# Finding a crystal with the wanted ionisation energy among films with (11-20) faces

We search 9 films with (11-20) faces for one with an ionisation energy of 6.616 eV, within 0.070 eV, and calculate each candidate in turn with PBE in GPAW 26.7.0.

For each candidate, we already know the band gap from previous calculations. The table collects these values.

```
candidate,crystal structure,film,band gap (eV)
InP(11-20),wurtzite,14.7 Å,1.036
YAlN2(11-20),R3m,6.8 Å,1.381
Ga3As2P(11-20),P3m1,5.9 Å,0.430
LaTiTaO6(11-20),P312,7.9 Å,2.745
Si2Pb(11-20),P3m1,4.2 Å,0.580
ZnSiAsP(11-20),R3m,3.9 Å,0.491
CsKPtBr3Cl3(11-20),R3m,15.0 Å,1.647
Cd3TeSe2(11-20),P3m1,9.0 Å,1.289
PbClF(11-20),P6_3/mmc,8.5 Å,3.842
```

Earlier results for films with (11-20) faces suggest a rule of thumb. If the band gap is larger, the ionisation energy is mostly higher as well, and this steers the search.

We begin with YAlN2(11-20) and obtain an ionisation energy of 3.515 eV. The value falls short, and LaTiTaO6(11-20) (band gap 2.745 eV, which is larger) comes next, giving 6.567 eV. This crystal meets the target of 6.616 eV, so the search ends after two runs.